## Selecting a crystal by work function from a set of sheets that contain zirconium

We want to find, among 10 sheets that contain zirconium, a crystal with a work function of 5.49 eV, allowing 0.03 eV either way. The work function is calculated one candidate after another with PBEsol in the unnamed code.

For each candidate, the mean nearest-neighbour distance has been calculated before, and we gather these values in the table below.

<table>
<tr><th>candidate</th><th>mean nearest-neighbour distance (Å)</th></tr>
<tr><td>ZrTiTe4</td><td>2.785</td></tr>
<tr><td>ZrTiSnTe6</td><td>2.814</td></tr>
<tr><td>ZrTiVS6</td><td>2.389</td></tr>
<tr><td>ZrTiSnSe6</td><td>2.590</td></tr>
<tr><td>Zr4Te3SeS4</td><td>2.635</td></tr>
<tr><td>ZrTiTe2Se2</td><td>2.648</td></tr>
<tr><td>ZrHfTeSe3</td><td>2.689</td></tr>
<tr><td>ZrHfTe2SeS</td><td>2.672</td></tr>
<tr><td>ZrSnSe3S</td><td>2.602</td></tr>
<tr><td>ZrNbSnSe6</td><td>2.620</td></tr>
</table>

Earlier results for sheets that contain zirconium show that mean nearest-neighbour distance and work function mostly move in opposite directions, so that a larger mean nearest-neighbour distance tends to go with a smaller value of work function. We use this to guide the choice among the candidates.

1. We start with ZrHfTeSe3, for which the calculation gives 5.04 eV.
2. This is too low, so we turn to a crystal with a smaller mean nearest-neighbour distance: ZrSnSe3S, whose mean nearest-neighbour distance is 2.602 Å. It gives 5.85 eV.
3. From a linear estimate through the last two results, the target should lie at a mean nearest-neighbour distance near 2.641 Å. Of the candidates still open, Zr4Te3SeS4 at 2.635 Å is nearest. It gives 5.16 eV.
4. A straight line through the last two results puts the target at a mean nearest-neighbour distance of about 2.619 Å. Of the candidates left, ZrNbSnSe6 comes nearest with 2.620 Å, and it gives 5.47 eV.

We have therefore found the crystal we were looking for, after four runs in total.